At what pressure does the mean nearest-neighbour distance of VGaTe4 (P2/m) come to 2.6914 Å, within 0.0020 Å? To answer this, we ran calculations with PBE+D3(BJ) in the unnamed code at a sequence of settings. The calculations could only be carried out at 0, 1, 2 and 3 GPa, so the answer has to be read from these settings.

A first run at 0 GPa yielded 2.7154 Å. Since pressure usually brings the atoms closer together, and the value found so far was too high, the search shifted to 2 GPa, where the result was 2.6923 Å. That is close enough to the target of 2.6914 Å, and no further runs were needed.